For SrS (rock salt), we looked for the biaxial strain in the (111) plane at which the density was 3.47 g/cm³, give or take 0.01 g/cm³. We ran r2SCAN in VASP 6.6.1 at one setting after another. We could only run calculations at 0, +1.5, +3 and +4.5 %, so we limited the search to these settings.

We began with a run at +4.5 %, which gave 3.41 g/cm³. We were too low at this stage. Since stretching a crystal usually lowers its density, we moved to +3 %, on the side that should correct this. That run gave 3.47 g/cm³. That result fell within the tolerance of the target, and we ended the search after two runs.